Matching a target maximum zone-centre phonon frequency without LO shift in Al (hcp) through the biaxial strain in the (0001) plane

The question is at which biaxial strain in the (0001) plane the maximum zone-centre phonon frequency without LO shift of Al (hcp) reaches 312 cm⁻¹, within 1 cm⁻¹. I answered it with calculations using PBEsol in GPAW. As for the grid, it covers -1, -0.5, 0, +0.5 and +1 % and nothing in between, since no other settings could be run.

First try: 0 %, which gives 308 cm⁻¹. To see which way to go from a value that is too low, a second run at -0.5 % is needed. It gives 305 cm⁻¹. From a linear estimate through the last two runs, the target should be near +0.67 %. The closest available setting, +0.5 %, gives 309 cm⁻¹. Based on a straight line through the previous two runs, about +1.25 % should do it. Running at +1 %, the nearest option, gives 312 cm⁻¹. With that, the target is met within tolerance and no further runs are needed.